This section looks at the mean nearest-neighbour distance of Fe (bcc). We look for the thickness of a film with (111) faces where it equals 2.4414 Å, within 0.0004 Å. All runs use EAM in LAMMPS. The runs are limited to 4.1, 5.7, 7.4 and 9 Å.

At 9 Å, the first run gives 2.4500 Å. The search started at one end of the range, and the result was too high. That leaves only the settings on one side. I chose 7.4 Å for the next run. The result was 2.4495 Å. The last step went the right way, but not far enough. So we go further, to 5.7 Å. This gives 2.4415 Å. This is within the tolerance, and the search is finished.